Selection among crystals that contain sodium by shortest interatomic distance

Calculations with r2SCAN in the unnamed code are used to find, among 13 crystals that contain sodium, one with a shortest interatomic distance of 2.483 Å within 0.050 Å. Each calculation treats a single candidate. The table below gives the known mean atomic mass of every candidate.

| candidate | structure | mean atomic mass (u) |
|---|---|---|
| NaAu2 | cubic Laves | 138.98 |
| NaCl | rock salt | 29.22 |
| Cs2NaScCl6 | Fm-3m | 54.65 |
| NaI | zinc blende | 74.95 |
| NaNbO3 | cubic perovskite | 32.78 |
| NaMgF3 | cubic perovskite | 20.86 |
| NaI | rock salt | 74.95 |
| NaI | CsCl type | 74.95 |
| NaBr | rock salt | 51.45 |
| NaScTl2F6 | Fm-3m | 59.07 |
| K2NaYF6 | Fm-3m | 30.41 |
| Na2PdH4 | I4/mmm | 22.35 |
| NaZnCl3 | cubic perovskite | 38.94 |

For crystals that contain sodium, previous calculations indicate that the shortest interatomic distance is mostly larger where the mean atomic mass is higher. The candidates are selected on this basis.

Starting with Na2PdH4, one obtains 1.640 Å. Too low a result calls for a higher mean atomic mass. The candidate NaI (zinc blende), at 74.95 u, gives 3.069 Å. A straight line through the two latest results reaches the target at a mean atomic mass near 53.38 u. With 54.65 u, Cs2NaScCl6 is the nearest remaining candidate and gives 2.494 Å. Since this crystal matches the target of 2.483 Å, the search concludes with it.